Which of 12 crystals that contain gallium has a Young's modulus of 35.7 GPa, within 7.0 GPa? The Young's modulus is calculated with PET-OMAD-S in UPET, one candidate at a time.

Values of mean nearest-neighbour distance from earlier calculations are available for all candidates and are shown in the following table.

| candidate | structure | mean nearest-neighbour distance (Å) |
|---|---|---|
| Ga2HgTe4 | I-42m | 2.675 |
| CaGaSiH | P3m1 | 2.069 |
| AlGa4N5 | R3m | 1.929 |
| GaAlSb2 | I-42d | 2.651 |
| ZnGa2Te4 | I-4 | 2.636 |
| Sc5GaN6 | P-6m2 | 2.110 |
| Ga6PN5 | P3m1 | 1.976 |
| Al2GaInSe6 | R3 | 2.548 |
| Zn3GaN | Pm-3m | 2.232 |
| AlGa2In2N5 | C222 | 1.990 |
| AlGa2P3 | I-4m2 | 2.358 |
| Al2GaAsN2 | I-4m2 | 2.027 |

Earlier results for crystals that contain gallium show that those with a larger mean nearest-neighbour distance mostly have a lower Young's modulus. This guides the choice of candidates.

For AlGa4N5, the first candidate, the Young's modulus comes out at 258.4 GPa. That is too high, so a crystal with a larger mean nearest-neighbour distance comes next: Ga2HgTe4, with a mean nearest-neighbour distance of 2.675 Å. It gives 34.8 GPa. This is the crystal the search was looking for.